**Finding the biaxial strain in the (010) plane that gives YScTa2O8 (P2) a target volume per atom**

This workflow searches for the biaxial strain in the (010) plane that brings the volume per atom of YScTa2O8 (P2) to 12.433 Å³ (tolerance 0.010 Å³). Each run is a PET-OMat-S calculation in UPET 0.3.1. The workflow supports runs at the following settings only: -0.75, 0, +0.75 and +1.5 %.

At +0.75 %, the initial run yields 12.621 Å³. Because stretching a crystal usually gives it more volume and the current value is too high, the workflow selects −0.75 % as the next setting. It returns 12.430 Å³. This lies within the tolerance, so the search ends.